### Screening crystals that contain oxygen by their band gap

In this example we search among 15 crystals that contain oxygen. The goal is a band gap of 3.31 eV, within 0.20 eV. We run PBE calculations in VASP, one candidate after another. Here is a table of the formation energy for all candidates. The values come from earlier calculations.

| candidate | formation energy (eV/atom) |
|---|---|
| VBi2SbO8 (I-4) | −1.62 |
| ScNbPb2O6 (Amm2) | −2.32 |
| CaHfO3 (cubic perovskite) | −3.26 |
| Ni3O4 (Fd-3m) | −0.81 |
| Li2O (antifluorite) | −1.87 |
| Ca4HfO6 (R-3c) | −3.05 |
| AlGaO3 (cubic perovskite) | −1.56 |
| HfTi2Pb3O9 (P-3m1) | −2.39 |
| KSrLaWO6 (F-43m) | −2.64 |
| Sc4Sb2O (I4/mmm) | −1.42 |
| NaYC2O6 (C2) | −2.15 |
| BaZr2PbO6 (Amm2) | −2.89 |
| Ba2MnNiO6 (P4/mmm) | −1.77 |
| HfO2 (I4_1/amd) | −3.58 |
| Sr2NiIrO6 (I4/m) | −1.64 |

We can use earlier results for crystals that contain oxygen. In these, a higher formation energy usually comes with a smaller band gap. So the formation energy helps us choose.

First we calculate ScNbPb2O6. The result is 2.86 eV.

This result is too low. So we pick a crystal with a lower formation energy. We choose HfTi2Pb3O9, whose formation energy is −2.39 eV/atom. It gives 2.13 eV.

The result for HfTi2Pb3O9 moved away from the target. This goes against the rule of thumb. So the formation energy is not all that counts. We continue the search. To bring the result up, a candidate with a lower formation energy is needed. The next calculation is for BaZr2PbO6, with a formation energy of −2.89 eV/atom, and gives 3.40 eV.

This crystal is the one we wanted. The search ends after three runs.